# Tuning the mean nearest-neighbour distance of BaTiO3 (cubic perovskite) through the strain along [110] under uniaxial stress

This section asks which strain along [110] under uniaxial stress gives BaTiO3 (cubic perovskite) a mean nearest-neighbour distance of 2.133 Å, within 0.002 Å. Each run is a rigid-ion Morse calculation in LAMMPS. Runs are only possible at the following settings: -3.6, -2.4, -1.2 and 0 %.

We start at 0 %, which gives 2.167 Å.

So far the value is too high. Since stretching a crystal usually moves its atoms apart, the next run moves to the side that this points to, with −2.4 %, and gives 2.144 Å.

A linear estimate from the last two results puts the target near −3.5 %. We therefore run at −3.6 %, the closest available setting, and obtain 2.133 Å.

At −3.6 % the result of 2.133 Å is close enough to 2.133 Å, so we stop here after three runs.